### Which of the films that contain barium has the wanted surface energy

The target is a surface energy of 0.83 J/m², within 0.02 J/m². The candidates are 13 films that contain barium. They are calculated one after the other with SevenNet-l3i5 in SevenNet 0.13.0.

The table lists the mean nearest-neighbour distance of each candidate from earlier calculations.

```
candidate        crystal structure    film  mean nearest-neighbour distance (Å)
BaMnCoAs2(100)               I-4m2   6.0 Å                               2.5063
Ba2TaBiO6(010)                C2/m   9.0 Å                               2.1628
BaPd2As2(100)               I4/mmm   4.5 Å                               2.6120
BaSn(001)                     Cmcm   7.1 Å                               3.2886
BaSrTiO4(100)                 I4mm   7.9 Å                               2.1156
BaCa5(010)                    C2/m  12.0 Å                               3.9562
BaSe(001)                rock salt   9.8 Å                               3.2849
BaPtSb(11-20)                P-6m2   4.5 Å                               2.7820
Ba2AlAs(010)                  Amm2   7.6 Å                               3.0626
Ba2Sr2P2O(100)              I4/mmm   4.8 Å                               2.7966
K2Ba3Sr3(11-20)                R3m  10.6 Å                               4.0703
Ba2Si3Ge(010)                 Imm2   9.4 Å                               2.6873
BaO(001)                 rock salt  13.7 Å                               2.6914
```

The choice is guided by earlier results. For films that contain barium, a larger mean nearest-neighbour distance mostly means a lower surface energy. Ba2Si3Ge(010) is calculated first and gives 0.46 J/m². Too low. Next comes Ba2TaBiO6(010), whose mean nearest-neighbour distance is smaller at 2.1628 Å. Its result is 0.73 J/m². This is too low. The next candidate should have a smaller mean nearest-neighbour distance. BaSrTiO4(100), at 2.1156 Å, gives 0.83 J/m². This crystal is the one we were looking for. The search ends after three runs.